Among 11 crystals that contain oxygen, which one has a maximum instantaneous d-shell moment of 1.80 μB, within 0.03 μB? To answer this, we calculate the maximum instantaneous d-shell moment with PBEsol+DMFT in w2dynamics, one candidate after another. The crystal structures had been relaxed beforehand with r2SCAN. DMFT describes the paramagnet at 600 K.

The table below gives the maximum lasting d-shell moment of each candidate, taken from earlier calculations.

```
candidate  structure  max. lasting moment of a d shell (μB)
NbO2          I4_1/a                                   0.03
TiVO4           Pnc2                                   0.93
Ca2NbO4       I4/mmm                                   0.34
MoGeO2          R-3m                                   0.13
Ti4CO         I4_1md                                   0.10
ScNiO3          R-3c                                   0.64
Ba2ZrPdO6      Fm-3m                                   0.02
V2O3            R-3c                                   1.63
AlCuO2          R-3m                                   0.01
BaSr2V3O9      P-3m1                                   0.42
CaTiO3           R-3                                   0.00
```

The choice is guided by a trend. For crystals that contain oxygen, those with a larger maximum lasting d-shell moment mostly show a larger maximum instantaneous d-shell moment.

The search starts with Ba2ZrPdO6, which gives 1.10 μB.

The result lies below the target. We therefore turn to a crystal with a larger maximum lasting d-shell moment: TiVO4, at 0.93 μB. Its value is 1.53 μB.

Drawing a straight line through the last two points, we expect the target at a maximum lasting d-shell moment of roughly 1.50 μB. We take V2O3 (1.63 μB), the nearest remaining. The result is 2.06 μB.

The search ends here without a match. The results so far, together with the rule that guided the search, place the wanted crystal at a maximum lasting d-shell moment between 0.93 μB and 1.63 μB. None of the untried candidates lies in that range. The closest result was that of V2O3, at 2.06 μB.